**Progress report: share of I replaced by Br and the volume per atom of BiSeI (Pnma)**

The question for BiSeI (Pnma) is at which share of I replaced by Br its volume per atom reaches 32.793 Å³, within 0.200 Å³. I am answering it with r2SCAN calculations in VASP. I can only run calculations at the following settings: 0, 25, 50, 75 and 100 %.

I started at 0 %, which gives 35.076 Å³. Since the first value, taken at one end of the available settings, was too high, the remaining candidates all lie on a single side. Next comes 50 %, and it gives 33.365 Å³. A straight line through the last two runs reaches the target at about 67 %. The nearest available setting is 75 %, which gives 32.730 Å³. This meets the target within the tolerance, so I concluded the search after three runs.